Target density of TiRu2Mo (P4/mmm): scan over strain along [001] under uniaxial stress

The task was to find the strain along [001] under uniaxial stress at which the density of TiRu2Mo (P4/mmm) reached 10.027 g/cm³, within 0.004 g/cm³. This was answered with calculations using PET-OMAD-S in UPET. Runs could be carried out only at 0, +1, +2 and +3 %.

Starting at +1 %, the calculation returned 10.083 g/cm³.

So far the value had been too high. It is established that stretching a crystal usually lowers its density, so +3 % was chosen for the next run, and it gave 10.030 g/cm³. That result was close enough to 10.027 g/cm³, so the search stopped after two runs.